# Screening of crystals that contain iridium by linear thermal expansion coefficient at 300 K

The task is to find which of 10 crystals that contain iridium has a linear thermal expansion coefficient at 300 K of 13.88 ×10⁻⁶/K, within 0.20 ×10⁻⁶/K. The linear thermal expansion coefficient at 300 K is calculated for one candidate at a time with PET-OMAD-S in UPET.

The shear modulus of each candidate is known from earlier calculations and is listed below.

```
candidate	shear modulus (GPa)
Nb6IrSn (Pm-3)	71
LiIr (WC type)	63
Hg2Ir (P4/mmm)	50
LiAl2Ir (Heusler)	55
LiGa2Ir (Heusler)	34
LiIn2Ir (Heusler)	38
NbIr (P4/mmm)	93
Y3AgIr2 (P-3m1)	39
CuIr3 (Cu3Au type)	118
ScAlIr2 (P4/mmm)	102
```

In earlier work on crystals that contain iridium, crystals with a higher shear modulus have mostly shown a smaller linear thermal expansion coefficient at 300 K. The next candidate is chosen with this in mind.

First, Nb6IrSn was calculated, giving 7.82 ×10⁻⁶/K. The result falls short of the target. The next candidate is therefore LiGa2Ir, whose shear modulus is lower at 34 GPa. Its result was 13.86 ×10⁻⁶/K. The result matches the target of 13.88 ×10⁻⁶/K, so this is the crystal that was looked for. The search took two runs.